Which of these 12 crystals of four elements reaches a volume per atom of 23.5 Å³? A miss of up to 0.5 Å³ is allowed. We compute the volume per atom of one candidate after another, using PET-OMAD-S in UPET.

The mean atomic mass of each candidate is known in advance. Here it is.

```json
[
  {"candidate": "ZnPbAsP", "structure": "P3m1", "mean atomic mass (u)": 94.6},
  {"candidate": "ZrTaSiGe", "structure": "Pmm2", "mean atomic mass (u)": 93.2},
  {"candidate": "ZnPb2TeS2", "structure": "I4mm", "mean atomic mass (u)": 111.9},
  {"candidate": "Pt2PbTeS2", "structure": "P-4m2", "mean atomic mass (u)": 131.5},
  {"candidate": "In3SbPN", "structure": "P3m1", "mean atomic mass (u)": 85.2},
  {"candidate": "Sr3ZrTi2O9", "structure": "P-3m1", "mean atomic mass (u)": 39.6},
  {"candidate": "Ga3InAs2P2", "structure": "Pm", "mean atomic mass (u)": 67.0},
  {"candidate": "TiTa2NbAl8", "structure": "Imm2", "mean atomic mass (u)": 59.9},
  {"candidate": "AlIn2SbAs2", "structure": "I-4m2", "mean atomic mass (u)": 88.0},
  {"candidate": "NaLiAl2Se4", "structure": "P4/mmm", "mean atomic mass (u)": 50.0},
  {"candidate": "ZnBeCd2Se4", "structure": "Pm", "mean atomic mass (u)": 76.9},
  {"candidate": "TiTaV2Ge2", "structure": "P4mm", "mean atomic mass (u)": 79.3}
]
```

Earlier results for crystals of four elements show a pattern. Those with a higher mean atomic mass mostly have a larger volume per atom. This guides our choice. We begin with Ga3InAs2P2. It gives 22.7 Å³. The result is below the target. We move to ZnBeCd2Se4, with a higher mean atomic mass of 76.9 u. Its result is 23.6 Å³. That matches 23.5 Å³. The search ends after two runs.